Step by step: matching a target net spin moment per atom among films that contain germanium

Our goal is a crystal with a net spin moment per atom of 2.05 μB, within 0.04 μB, chosen from 10 films that contain germanium. The calculations use r2SCAN in the unnamed plane-wave code, and we run them for one candidate at a time. Before these calculations, the crystal structures had been relaxed with PBE. For each candidate, the density of states near the Fermi level is already known from earlier calculations. The table that follows lists them.

```json
[
  {"candidate": "Ti3TlAg2Ge3(10-10)", "crystal structure": "–", "film": "12 Å, Tl at the surface", "DOS within 0.2 eV of the Fermi level (states/eV per atom)": 0.533},
  {"candidate": "NbMnSi2Ge2(100)", "crystal structure": "–", "film": "8 Å, Si at the surface", "DOS within 0.2 eV of the Fermi level (states/eV per atom)": 0.437},
  {"candidate": "FeGe(001)", "crystal structure": "P2_13", "film": "9.3 Å", "DOS within 0.2 eV of the Fermi level (states/eV per atom)": 0.645},
  {"candidate": "Ti3ZnAg2Ge3(10-10)", "crystal structure": "–", "film": "12 Å, Zn at the surface", "DOS within 0.2 eV of the Fermi level (states/eV per atom)": 0.497},
  {"candidate": "NbMnGe2Sn2(100)", "crystal structure": "–", "film": "8 Å, Sn at the surface", "DOS within 0.2 eV of the Fermi level (states/eV per atom)": 0.643},
  {"candidate": "Fe3Ge(111)", "crystal structure": "Cu3Au type", "film": "4.2 Å", "DOS within 0.2 eV of the Fermi level (states/eV per atom)": 1.177},
  {"candidate": "Mn2SiGe(001)", "crystal structure": "P2_1", "film": "9.2 Å", "DOS within 0.2 eV of the Fermi level (states/eV per atom)": 0.448},
  {"candidate": "NbMnGe4(100)", "crystal structure": "–", "film": "8 Å, Ge at the surface", "DOS within 0.2 eV of the Fermi level (states/eV per atom)": 0.561},
  {"candidate": "TiAgGe(10-10)", "crystal structure": "–", "film": "12 Å, Ag at the surface", "DOS within 0.2 eV of the Fermi level (states/eV per atom)": 0.440},
  {"candidate": "NbMnGe2Pb2(100)", "crystal structure": "–", "film": "8 Å, Pb at the surface", "DOS within 0.2 eV of the Fermi level (states/eV per atom)": 0.730}
]
```

Earlier calculations on films that contain germanium show a trend that guides our choice: crystals of this kind with a higher density of states near the Fermi level mostly have a larger net spin moment per atom. We begin the search with NbMnSi2Ge2(100). The result is 0.40 μB. Too low. So the next pick has a higher density of states near the Fermi level. Fe3Ge(111), with 1.177 states/eV per atom, gives 2.05 μB. The result for Fe3Ge(111), 2.05 μB, meets the target of 2.05 μB. The search is finished after two runs.